The task is to find the pressure at which CsBr (rock salt) has a mean nearest-neighbour distance of 3.509 Å, to within 0.009 Å, using calculations with SCAN in VASP. Only 0, 1, 2 and 3 GPa are available as settings for the runs, and any answer must be chosen from among them.

As a starting point we take 0 GPa, and the result is 3.642 Å.

Since the value is too high and pressure usually brings the atoms closer together, there is no need to test settings on the other side. The next run, at 2 GPa, produces 3.506 Å. The result is within the accepted tolerance, so we can stop.